# Selecting one of the crystals that contain tin by its minimum direct gap

The search covers 10 crystals that contain tin. The goal is a minimum direct gap within 0.100 eV of 3.204 eV, computed with optB86b-vdW in VASP for one candidate after another. The crystal structures had been relaxed with PBEsol before these calculations.

The table lists the known mean atomic mass of every candidate.

| candidate | mean atomic mass (u) |
|---|---|
| SrCaSn2O6 (Fm-3m) | 46 |
| Si2Ge3Sn (I-4m2) | 65 |
| CdSnO3 (C2/m) | 56 |
| KLaSn2O6 (P4/mmm) | 51 |
| Ba2GeSnF12 (C2/m) | 43 |
| SnC2O6 (C222) | 27 |
| Rb2SrSnIBr5 (Pmmm) | 90 |
| Ti2SnO6 (C222) | 34 |
| GeSnTe2 (Cm) | 112 |
| SnSiO4 (P2_1) | 35 |

In earlier results on crystals that contain tin, the minimum direct gap was mostly smaller for those with a higher mean atomic mass. This trend guides the choice. The search starts with KLaSn2O6, which yields 2.198 eV. This is too low, so the next candidate has a lower mean atomic mass: SnSiO4, at 35 u. It gives 3.137 eV. This is the crystal the search was looking for. It took two runs.